I searched for the biaxial strain in the (0001) plane at which the mean nearest-neighbour distance of ScAl3C3 (P6_3/mmc) is 2.0725 Å, give or take 0.0020 Å, using r2SCAN in VASP 6.6.1. The setup allows runs at 0, +0.75, +1.5 and +2.25 %, but not at any other setting.

First I tried +0.75 % and got 2.0679 Å. With the current value too low, and given that stretching a crystal usually moves its atoms apart, the sensible next step was +2.25 %. It produced 2.0831 Å.

A straight line through the last two runs reaches the target at about +1.20 %. The nearest setting available is +1.5 %, which gave 2.0756 Å. Neither of the adjacent settings +0.75 % and +1.5 % gets within the tolerance, although 2.0725 Å lies between what they give. The best of them is +1.5 %, with 2.0756 Å. By linear interpolation the target would be reached at about +1.20 %, which is not one of the available settings.